## Crystals of three elements: selection by density

Target: a density of 9.6 g/cm³, within 0.2 g/cm³. Candidates: 13 crystals of three elements. Each is calculated in turn with PET-OMat-S, using UPET.

Known beforehand is the mean atomic mass of every candidate:

| candidate | mean atomic mass (u) |
|---|---|
| Al2NiCu (R3m) | 44.05 |
| LiAl4Au (Cccm) | 51.97 |
| BaSnO3 (R-3) | 60.81 |
| ZrNbC (P2/m) | 65.38 |
| HfTiB2 (Pmc2_1) | 61.99 |
| MnCr2S4 (spinel) | 41.02 |
| Si2Ge5Sn (Cm) | 67.25 |
| InCuSn (half-Heusler) | 99.03 |
| MnCoPd2 (C2/m) | 81.68 |
| Al3Sb2N (P3m1) | 56.41 |
| Pd4Si3Ge (Pm) | 72.82 |
| InNiCu2 (P4/mmm) | 75.15 |
| Ge3SeS2 (P2/m) | 60.16 |

For crystals of three elements, a higher mean atomic mass has mostly gone with a higher density in earlier results, and the choice follows this.

1. Starting with Al3Sb2N, the calculation gives 4.0 g/cm³.
2. The result is below the target. A higher mean atomic mass is needed, so MnCoPd2 (81.68 u) comes next and gives 9.7 g/cm³.

MnCoPd2 gives 9.7 g/cm³ and meets the target. In all, two runs were needed.